# Reaching a target mean nearest-neighbour distance in ZrHfO4 (P4/mmm) by adjusting the pressure

For ZrHfO4 (P4/mmm), the aim is a mean nearest-neighbour distance of 2.160 Å, within 0.002 Å. The pressure is varied, and each setting is calculated with PBEsol in the unnamed plane-wave code. The accessible settings are limited to 0, 5, 10 and 15 GPa.

The initial run is made at 0 GPa and gives 2.186 Å.

The value so far is too high. It is known that pressure usually brings the atoms closer together. The next run therefore uses 5 GPa, which gives 2.173 Å.

Drawing a straight line through the two latest points places the target near 10.0 GPa. The run is made at 10 GPa, the nearest available setting, and gives 2.160 Å.

This lies within the tolerance of the target, and the search ends.

The following table summarizes every run in chronological order.

| pressure (GPa) | mean nearest-neighbour distance (Å) |
|---|---|
| 0 | 2.186 |
| 5 | 2.173 |
| 10 | 2.160 |